The aim is to find which of 10 crystals of three elements has a density of 4.329 g/cm³, within 0.300 g/cm³. The density is calculated for one candidate at a time with r2SCAN in the unnamed code. The following table gives the known mean atomic mass of each candidate.

```
candidate  structure  mean atomic mass (u)
Li2SnF6        P-31m                 27.40
TiSiO4         F-43m                 23.32
Mg6TeSe5        C2/m                 55.69
Ru6MoSi6      P6/mmm                 66.99
TiTaMo2         P2/m                105.18
HfMoSi          P3m1                100.84
LuRh3B         Pm-3m                 98.90
AlGa5P6         C222                 46.79
MoSnO4        I4_1md                 46.44
Mg4Hg3O7        R-3m                 57.93
```

For crystals of three elements, earlier results link a higher mean atomic mass with a higher density in most cases. Candidates are picked on that basis.

The first calculation, for TiTaMo2, yields a density of 10.723 g/cm³.

The result is too high, so the next candidate has a lower mean atomic mass: MoSnO4, at 46.44 u. It gives 6.550 g/cm³.

To bring the value down, Li2SnF6 is calculated next, with a lower mean atomic mass of 27.40 u. It yields 4.282 g/cm³.

This crystal meets the target, which ends the search.